The aim is to identify, among 11 crystals of space group F-43m, a crystal whose mean nearest-neighbour distance is 2.7591 Å to within 0.0300 Å. Candidates are calculated one after another with PBE using GPAW. For every candidate, the mean atomic mass is available in advance, as shown here.

```
candidate   mean atomic mass (u)
ScPd5                       96.2
LaMgAlAu                    96.8
BaNaSrLiH6                  26.1
CuAgPdSn                    99.1
FeMo4Se8                    82.4
Li2GaAu                     70.1
CsNaMnH6                    24.1
AlCoCuRu                    62.6
InCuPtSn                   123.0
ZrTiIr4                    151.3
K2MgZrO4                    32.2
```

In earlier results for crystals of space group F-43m, the mean nearest-neighbour distance was mostly larger when the mean atomic mass was higher. This tendency is used to select among the candidates.

FeMo4Se8 is taken first. Its mean nearest-neighbour distance comes out as 2.4480 Å.

Too low, so the search moves to a higher mean atomic mass. InCuPtSn, with 123.0 u, gives 2.9149 Å.

A linear estimate from the last two results places the target near a mean atomic mass of 109.5 u. The closest remaining candidate is CuAgPdSn, at 99.1 u, which yields 2.7929 Å.

A straight line through the last two results puts the target at a mean atomic mass of about 92.5 u. Of the remaining candidates, ScPd5 comes nearest (96.2 u) and gives 2.7562 Å.

This value lies within the tolerance, which identifies the crystal sought. The search stops after four runs.